Finding a crystal with a given lattice thermal conductivity at 300 K among crystals of space group I-4m2

The candidates are 12 crystals of space group I-4m2. The goal is a lattice thermal conductivity at 300 K of 15 W/(m K), within 3 W/(m K). We calculate the lattice thermal conductivity at 300 K of one candidate after another, with PBEsol in VASP.

The table below gives the Debye temperature for each candidate. The values come from earlier calculations.

| candidate | elastic Debye temperature (K) |
|---|---|
| AlIn2As3 | 271.6 |
| AlGa2In2Sb5 | 229.1 |
| GaB2P3 | 718.5 |
| KLiZnTe2 | 175.1 |
| In3AsP2 | 273.5 |
| AlB2Sb3 | 368.2 |
| AlGa2AsP2 | 412.1 |
| GaIn2P3 | 328.0 |
| Zn2CdS3 | 296.6 |
| NbGaO4 | 446.9 |
| AlB2N3 | 1362.5 |
| Ga2InN3 | 508.3 |

The rule for crystals of space group I-4m2 is simple. A higher Debye temperature mostly comes with a higher lattice thermal conductivity at 300 K. So Debye temperature guides the search.

First candidate: In3AsP2. Result: 32 W/(m K).

That is too high. So a crystal with a lower Debye temperature is next: KLiZnTe2, with 175.1 K. It gives 1 W/(m K).

From the last two results, a straight line points to a Debye temperature near 219.5 K. AlGa2In2Sb5 is nearest among the rest, at 229.1 K. It gives 11 W/(m K).

Too low. Next is AlIn2As3, whose Debye temperature is higher (271.6 K). The result is 15 W/(m K).

This is the crystal we were looking for.